# Reaching a chosen mean nearest-neighbour distance in Cu3AsS4 (Pmn2_1) by adjusting the biaxial strain in the (001) plane

For Cu3AsS4 (Pmn2_1), the biaxial strain in the (001) plane giving a mean nearest-neighbour distance of 2.2437 Å within 0.0010 Å is sought through PBEsol calculations in VASP 6.6.1. Within this study, simulations are restricted to -1.5, -0.75, 0, +0.75 and +1.5 %.

Initially, at −1.5 %, the value is 2.2345 Å.

Physical reasoning sets the next step: stretching a crystal usually moves its atoms apart. As the value is too low, the search continues at 0 % and obtains 2.2481 Å.

A straight line through the last two runs reaches the target near −0.49 %. The nearest available setting, −0.75 %, gives 2.2411 Å.

The search ends without a match. Results for −0.75 % and 0 %, which are adjacent settings, bracket the target of 2.2437 Å, but both fall outside the tolerance. Of the two, −0.75 % comes closest at 2.2411 Å. Linear interpolation places the target near −0.47 %.